The search runs over 13 crystals that contain indium. The target Fermi velocity is 9.10 ×10⁵ m/s, within 0.40 ×10⁵ m/s. One candidate at a time gets an optB88-vdW calculation in SIESTA.

Before any run, we have the mean atomic mass of each candidate. It is listed below.

```
candidate           mean atomic mass (u)
InAg (R-3m)                          111
In2CO (P3m1)                          64
MgInNi2 (Heusler)                     64
InAg3 (I4/mmm)                       110
InSb (P4/mmm)                        118
In2SbAs (P-4m2)                      107
In2Pd (I4/mmm)                       112
InN (rock salt)                       64
NaIn (Fd-3m)                          69
InAg3 (Cu3Au type)                   110
In2PN (P-6m2)                         69
InAg (CsCl type)                     111
AlInAsN (Pmm2)                        58
```

We can lean on earlier results for crystals that contain indium. In those, the Fermi velocity is mostly higher where the mean atomic mass is higher. So we pick candidates with that in mind.

The search begins with In2Pd. Its Fermi velocity is 11.09 ×10⁵ m/s.

The value is above the target. Next comes a crystal with a lower mean atomic mass: In2SbAs, at 107 u. Its result is 9.21 ×10⁵ m/s.

This is close enough to 9.10 ×10⁵ m/s. So this crystal is the one we wanted.